This section traces a search for the thickness of a film with (10-10) faces at which the mean nearest-neighbour distance of HgS (wurtzite) equals 2.50 Å, within 0.01 Å, based on r2SCAN calculations performed in VASP 6.6.1. Calculations are available only at the following settings: 3.6, 7.2, 10.8 and 14.4 Å.

At 14.4 Å, the initial run returns 2.52 Å.

With the extreme setting already giving too high a value, the search can only proceed in one direction. The next run therefore uses 10.8 Å, and the value it gives is 2.50 Å.

This meets the target of 2.50 Å within the tolerance, which concludes the search after two runs.